# Finding the biaxial strain in the (0001) plane that gives Li2TaNbO6 (R-3) a chosen band gap

We look for the biaxial strain in the (0001) plane at which Li2TaNbO6 (R-3) has a band gap of 5.037 eV. A result within 0.008 eV of this counts as a match. All runs use PBEsol0 in VASP. The crystal structures used here were relaxed beforehand with a different method, PBEsol. Before we look for an answer, keep in mind that calculations can only be run at a fixed set of settings, namely -2.4, -1.2, 0, +1.2 and +2.4 %.

The first run, at 0 %, gives 5.002 eV. This is too low. From one run alone we cannot tell which way to move, so a second run is made at -1.2 %. It gives 5.038 eV. This is close enough to the target of 5.037 eV, so the search ends after two runs.